At which strain along [110] under uniaxial stress does the volume per atom of Ba2ScNbO6 (P4/mmm) reach 14.213 Å³, within 0.010 Å³? Calculations with r2SCAN in VASP answer this. The runs are limited to 0, +1, +2 and +3 %.

The first run, at 0 %, gives 14.070 Å³. The current value is too low. The next setting follows from physics, because stretching a crystal usually gives it more volume. We choose +1 %. It yields 14.143 Å³. A straight line through the last two runs reaches the target at about +2.0 %. The nearest available setting is +2 %. It gives 14.217 Å³. This is within the tolerance of the target, 14.213 Å³. The search ends here, after three runs.